Selecting from films with (001) faces by minimum direct gap

Which of the 12 films with (001) faces reaches a minimum direct gap of 1.311 eV, within 0.100 eV, follows from calculations with PBEsol in VASP 6.6.1, run for one candidate at a time. Earlier calculations provide the mean nearest-neighbour distance of every candidate. The table shows these values.

| candidate | crystal structure | film | mean nearest-neighbour distance (Å) |
|---|---|---|---|
| Zr3Hf3Se4O8(001) | – | 8 Å, Se at the surface | 2.19 |
| NaBiF6(001) | Fm-3m | 4.3 Å | 2.05 |
| MgTa2O6(001) | P4_2/mnm | 13.8 Å | 1.93 |
| Ta3N5(001) | Cmcm | 10.2 Å | 1.95 |
| CdSb(001) | Pbca | 17.1 Å | 2.79 |
| Na2SO4(001) | Fddd | 6.2 Å | 1.73 |
| ZnO(001) | rock salt | 12.8 Å | 2.13 |
| InS(001) | Pnnm | 7.9 Å | 2.53 |
| TlHgSe(001) | – | 7 Å, Tl at the surface | 2.91 |
| HfPbO3(001) | Pnma | 11.6 Å | 2.10 |
| YWN3(001) | C2/c | 11.6 Å | 1.92 |
| Mg6SiGe2(001) | Immm | 20.2 Å | 2.73 |

The search relies on a trend from earlier results for films with (001) faces: where the mean nearest-neighbour distance is larger, the minimum direct gap is mostly smaller.

The first result, for HfPbO3(001), is 2.408 eV. The result exceeds the target. The search moves to a larger mean nearest-neighbour distance and takes Zr3Hf3Se4O8(001) (2.19 Å), which gives 1.490 eV. Since the value lies above the target, the search picks InS(001), whose mean nearest-neighbour distance of 2.53 Å is larger. It gives 1.352 eV. This crystal is the one the search looks for, so the search stops here.